Which pressure brings the volume per atom of KLiNb2O6 (R32) to 12.21 Å³, give or take 0.06 Å³? The answer comes from SevenNet-0 calculations in SevenNet 0.13.0. No values are stored for settings other than 0, 4, 8 and 16 GPa.

At 0 GPa, the starting run gives 12.59 Å³.

So far the result is too high, and pressure lowers the volume per atom. This points to 4 GPa as the next setting. It gives 12.21 Å³. Since this lies within the tolerance of the target, no further runs are needed.